### Searching crystals of space group I4mm for a wanted bulk modulus

Goal: find a crystal among 11 crystals of space group I4mm with a bulk modulus of 179 GPa ± 6 GPa. Each candidate gets its own PBE run in VASP. Earlier calculations give the formation energy of every candidate, listed below.

| candidate | formation energy (eV/atom) |
|---|---|
| CoNiCu | 0.063 |
| Sr4H4BrCl3 | −1.536 |
| SrAgSi3 | −0.194 |
| AlCoCu | −0.209 |
| Nb3ZnNi | −0.082 |
| YbNi2SiGe | −0.667 |
| Al3NiRu | −0.611 |
| WSiGe | −0.100 |
| Sr4H4Br3Cl | −1.467 |
| HfTaNbC3 | −0.765 |
| La4BiSb | −0.833 |

The choice leans on earlier results for crystals of space group I4mm, where a higher formation energy has mostly meant a higher bulk modulus.

First candidate: SrAgSi3. Its bulk modulus comes out at 72 GPa.

The result is below the target, so the next candidate should have a higher formation energy. CoNiCu has 0.063 eV/atom and comes out at 175 GPa.

So this crystal is the one, and no further candidates need checking.